## On the shear strain between [110] and [001] required for a target minimum direct gap in KLaSn2O6 (P4/mmm)

The question addressed here is at which shear strain between [110] and [001] the minimum direct gap of KLaSn2O6 (P4/mmm) equals 2.111 eV to within 0.006 eV. Calculations with PBEsol in GPAW are used to answer it. The available runs are restricted to the settings 0, +2.25, +4.5 and +6.75 %.

At 0 %, the first run yields 2.124 eV. Because the initial run was made at the extreme setting and its value was too high, the search could continue in one direction only. At +2.25 % the value is 2.108 eV. The result agrees with the target of 2.111 eV within the tolerance, so no further run is needed.